**Selecting from crystals of three elements by mean nearest-neighbour distance**

This record asks which of 11 crystals of three elements has a mean nearest-neighbour distance of 2.450 Å, to within 0.020 Å. The mean nearest-neighbour distance is calculated for one candidate at a time with MACE-MPA-0 in MACE 0.3.16.

For reference, the mean atomic mass of every candidate is given below.

```
candidate         structure  mean atomic mass (u)
B4Sb3P                P-43m                  54.9
TiSnO3     cubic perovskite                  42.9
Zr2SeC             P6_3/mmc                  68.4
LiMnF3               P6_322                  23.8
Cr2MoN3                Immm                  40.3
MnAl2B6                C2/m                  19.3
YHF            half-Heusler                  36.3
Ni3Sn2Bi2                Cm                 118.8
MgCuO2                 Cmme                  30.0
Mn3GaC                Pm-3m                  49.3
LaNi2Si                R-3m                  71.1
```

For crystals of three elements, earlier results link a higher mean atomic mass to a larger mean nearest-neighbour distance in most cases, so candidates were chosen with this in mind. Starting with B4Sb3P, the calculated mean nearest-neighbour distance is 2.125 Å. As the result falls short of the target, the next candidate has a higher mean atomic mass. LaNi2Si (71.1 u) yields 2.511 Å. On a linear estimate the target corresponds to a mean atomic mass of about 68.5 u. Among those left, Zr2SeC lies closest with 68.4 u. Its result is 2.461 Å. This crystal is therefore the one sought, and the search ends here.